### Crystals that contain hydrogen with a given minimum direct gap

Which of 16 crystals that contain hydrogen has a minimum direct gap of 4.3 eV, within 0.2 eV? The minimum direct gap is calculated with r2SCAN in GPAW, one candidate at a time. The crystal structures were relaxed beforehand with PBE. The candidates and their mean atomic masses, known in advance:

```
candidate	mean atomic mass (u)
Sr2BiH (P4/mmm)	96.31
FePb2H6 (Fm-3m)	52.92
Rb5H4Cl (I4/mmm)	46.68
KBH4 (F-43m)	8.99
YH2Cl (P6/mmm)	31.59
FeSn2H6 (Fm-3m)	33.26
NaTeH6O6F (R3)	18.11
RbKH2 (R-3m)	31.65
CsTlHBr (P4mm)	104.55
NaHO (Cmcm)	13.33
LiCuHBr (R3m)	37.85
Sr2FeH6 (Fm-3m)	26.35
Ag2H2SO (Pm)	44.30
LuH2Cl (P6/mmm)	53.11
LaH2Cl (P6/mmm)	44.09
Li2H2SO (Pm)	10.66
```

Among crystals that contain hydrogen, a higher mean atomic mass has mostly gone with a smaller minimum direct gap in earlier results. The choice of the next candidate relies on this, within crystals that contain hydrogen only.

Starting with LuH2Cl, the calculated minimum direct gap is 1.4 eV.

This is too low, so a crystal with a lower mean atomic mass is next: KBH4, with 8.99 u. It gives 6.8 eV.

Drawing a straight line through the last two results gives a mean atomic mass near 29.42 u. YH2Cl, with 31.59 u, is the closest left and gives 1.6 eV.

Linear estimate: a mean atomic mass of about 19.86 u. The nearest remaining candidate, NaTeH6O6F (18.11 u), gives 4.3 eV.

This crystal is the one sought, and the search ends after four runs.